The aim is to determine at which strain along [0001] under uniaxial stress the Young's modulus of B2SbAs (R3m) reaches 231.2 GPa, within 0.4 GPa. This is addressed with calculations at the PBEsol level in Quantum ESPRESSO. Calculations are available only at -0.75, 0, +0.75 and +1.5 %.

Initially, a run is made at −0.75 %. It returns 239.2 GPa. A value that is too high at the very edge of the range leaves only one direction open. Accordingly, 0 % is tried next, with a result of 236.7 GPa. The last two results, joined by a straight line, point to about +1.65 %. The nearest available setting is used, at +1.5 %, and gives 231.2 GPa. This lies within the tolerance, and no further runs are required.